We want the share of Cd replaced by Hg at which CdNi2Pb (P-6m2) has a volume per atom of 18.136 Å³, give or take 0.020 Å³. I used PET-OMat-S in UPET 0.3.1 to find it. I can only run it at 0, 33.3, 66.7 and 100 %.

At 100 %, the first result is 18.370 Å³. My first run sat at the very end of the available settings. Its value came out too high. So the search can only move in one direction. I ran 66.7 % next. The result is 18.263 Å³. A straight line through the last two runs reaches the target at about 27 %. The nearest available setting is 33.3 %, which gives 18.178 Å³. The last step helped, but not enough. 0 %, further along, gives 18.102 Å³. The target of 18.136 Å³ lies between the results for 0 % and 33.3 %. These two are neighbouring settings. Neither result is within the tolerance. The closer one is 0 %, with 18.102 Å³. A straight line between the two results would reach the target at about 15 %.

For reference, this is the full list of runs in order.

| share replaced (%) | volume per atom (Å³) |
|---|---|
| 100 | 18.370 |
| 66.7 | 18.263 |
| 33.3 | 18.178 |
| 0 | 18.102 |